For RuO2 (rutile), the aim was to find the pressure at which the lattice parameter a came to 4.4835 Å, to within 0.0020 Å. This was done by calculations with PBE, using ABINIT 10.8.3. Only the settings 0, 1.5, 3 and 4.5 GPa were open to calculation.

Starting at 1.5 GPa, the calculation gave 4.5047 Å. Because pressure usually shortens the lattice parameters, and the value up to this point was too high, 3 GPa was taken as the next setting. It yielded 4.4943 Å. The last two runs, joined by a straight line, pointed to about 4.6 GPa. The next run was therefore made at 4.5 GPa, the nearest setting available, and gave 4.4841 Å. Since the value was within the tolerance, the search concluded, having required three runs in all.